Which strain along [1-100] under uniaxial stress brings the band gap of W3MoTeSe7 (P3m1) to 0.83 eV, give or take 0.01 eV? The answer comes from r2SCAN calculations in VASP 6.6.1. These calculations start from structures that had already been relaxed with rev-vdW-DF2. Results are available for 0, +1, +2 and +3 %, and nowhere in between.

At +3 %, the starting run gives 0.60 eV. Starting from an end of the range produced a value that was too low, so all remaining candidates lie on one side. Next in line is +2 %, with a result of 0.68 eV. Following a straight line through the last two points, the target should be reached near +0.1 %. At 0 %, the closest available setting, the result is 0.83 eV. Since this lies within the tolerance of the target, no further runs are needed.